Among 12 crystals that contain arsenic, we want one whose density comes to 4.83 g/cm³, within 0.09 g/cm³. The calculations use r2SCAN+rVV10 in the unnamed plane-wave code, one candidate at a time. The mean atomic mass is already known for every candidate. Here it is:

| candidate | mean atomic mass (u) |
|---|---|
| GaAs (P6_3/mmc) | 72 |
| Nb2SnAs4 (P-42m) | 86 |
| SbAsSe4 (P4/mmm) | 85 |
| RhAsBr6 (P4/mmm) | 82 |
| RhAsF6 (P4/mmm) | 36 |
| As2Se (I4_1/amd) | 76 |
| Be2As3P (Cm) | 46 |
| CsAsH4 (P4/mmm) | 35 |
| AlAs (zinc blende) | 51 |
| Cd2Sb3As (R-3m) | 111 |
| GaAs3N4 (Pm) | 44 |
| Al2TlAs3 (P-3m1) | 81 |

Earlier results tell us something useful about crystals that contain arsenic: when the mean atomic mass is higher, the density is mostly higher as well. This guides which candidate we pick.

1. First we calculate CsAsH4 and get a density of 4.33 g/cm³.
2. That is too low, so next we try a crystal with a higher mean atomic mass: GaAs3N4, whose mean atomic mass is 44 u. It gives 4.77 g/cm³.

This crystal meets the target of 4.83 g/cm³, so no more candidates need to be checked. In total the search took two runs.